We want the ionisation energy of MgO (P6_3/mmc) to come to 5.350 eV, within 0.004 eV, and ask which thickness of a film with (11-20) faces achieves this. The answer comes from PBEsol calculations in the unnamed plane-wave code. The choice is restricted to 5.2, 7, 8.7 and 10.5 Å, since these are the only settings at which a run can be made.

The search opens with a run at 8.7 Å, which gives 5.307 eV. We are below the target, and one run cannot show the way. A second run, at 7 Å, gives 5.348 eV. This result lies within the tolerance, which completes the search.